Goal: an electron affinity of 4.5 eV, within 0.1 eV, among 10 films that contain indium. One candidate per run, calculated with rSCAN in VASP 6.6.1. The structures were relaxed beforehand with r2SCAN. The following band gaps come from earlier calculations on the candidates.

| candidate | crystal structure | film | band gap (eV) |
|---|---|---|---|
| GaInP2(11-20) | R3m | 8.0 Å | 1.6 |
| InSb(110) | zinc blende | 13.8 Å | 0.8 |
| AlIn2Sb3(100) | I-4m2 | 9.1 Å | 1.0 |
| AlGaInAs3(11-20) | P3m1 | 8.2 Å | 1.4 |
| InCl(001) | Cmcm | 9.0 Å | 2.1 |
| InAlSb2(11-20) | P3m1 | 6.7 Å | 0.7 |
| Sc5InN6(100) | C2/m | 6.8 Å | 1.2 |
| In3SbP2(010) | Imm2 | 6.4 Å | 0.3 |
| Al2GaInSb4(010) | Cm | 11.0 Å | 0.8 |
| InN(10-10) | wurtzite | 12.4 Å | 0.3 |

In earlier results on films that contain indium, band gaps and electron affinities mostly move in opposite directions, a larger band gap going with a smaller electron affinity. The search relies on this. Run 1: InCl(001), giving 3.3 eV. The result lies below the target, so the search moves to a smaller band gap. AlIn2Sb3(100), at 1.0 eV, gives 3.9 eV. Too low. A candidate with a smaller band gap is next, In3SbP2(010) (0.3 eV), which gives 4.5 eV. With this crystal the target 4.5 eV is met, and the search ends after three runs.